Using r2SCAN+rVV10 in VASP, we calculated the degree of spin polarisation near the Fermi level for one candidate at a time in order to find which of 9 elemental crystals reaches 66.96 % within 0.60 %.

Earlier calculations provide the mean nearest-neighbour distance of each candidate. These are collected in the following table.

```json
[
  {"candidate": "Co (hcp)", "mean nearest-neighbour distance (Å)": 2.4541},
  {"candidate": "Co (fcc)", "mean nearest-neighbour distance (Å)": 2.4743},
  {"candidate": "Ni (bcc)", "mean nearest-neighbour distance (Å)": 2.3882},
  {"candidate": "Co (P6_3/mmc)", "mean nearest-neighbour distance (Å)": 2.4637},
  {"candidate": "Ni (hcp)", "mean nearest-neighbour distance (Å)": 2.4383},
  {"candidate": "Ni (fcc)", "mean nearest-neighbour distance (Å)": 2.4537},
  {"candidate": "Ir (bcc)", "mean nearest-neighbour distance (Å)": 2.6807},
  {"candidate": "Ni (I4/mmm)", "mean nearest-neighbour distance (Å)": 2.4054},
  {"candidate": "Fe (bcc)", "mean nearest-neighbour distance (Å)": 2.4706}
]
```

Among elemental crystals, earlier results show that a larger mean nearest-neighbour distance generally goes with a lower degree of spin polarisation near the Fermi level. This trend guided the choice of candidates. For the first candidate, Ni (hcp), the calculation gave 81.26 %. To lower the value, a candidate with a larger mean nearest-neighbour distance was selected. Fe, with 2.4706 Å, gave 67.25 %. As the value lies within the tolerance, this is the crystal sought, found after two runs.